**Strain along [010] under uniaxial stress required for a target mean nearest-neighbour distance in AlGa2As3 (Imm2)**

The question was at which strain along [010] under uniaxial stress the mean nearest-neighbour distance of AlGa2As3 (Imm2) reached 2.4807 Å, within 0.0010 Å. It was answered with PBE calculations in Quantum ESPRESSO. Runs were available for -0.8, 0, +0.8 and +1.6 %, and only for these.

The first run, at -0.8 %, gave 2.4775 Å. The value so far was too low. Because stretching a crystal usually moves its atoms apart, the next run used +0.8 %, which gave 2.4858 Å. From the last two runs, a linear estimate placed the target near -0.18 %. Since 0 % was the closest available setting, it was used, giving 2.4829 Å. The search ended without a setting within the tolerance. Settings -0.8 % and 0 %, which were neighbours, gave results on either side of 2.4807 Å. 0 % came closest with 2.4829 Å. Linear interpolation between them placed the target at about -0.33 %.